We want to find the pressure at which CuBiI2Br2 (P2/m) has a volume per atom of 27.758 Å³, give or take 0.300 Å³. To do so, we run calculations with PBE+D3(BJ) in GPAW 26.7.0. The calculations can only be carried out at a fixed set of settings, namely 0, 1.5, 3, 4.5 and 6 GPa.

We begin at 0 GPa, which gives 31.902 Å³. It is known that pressure lowers the volume per atom. Because the result obtained so far is too high, the next run uses 3 GPa, and it yields 28.611 Å³.

The last step went the right way but not far enough, so the next run is at 6 GPa, further on. It gives 26.803 Å³. A straight line through the last two runs reaches the target at about 4.4 GPa. The nearest available setting is 4.5 GPa, which gives 27.619 Å³. The target of 27.758 Å³ has now been reached closely enough, and the search finishes after four runs.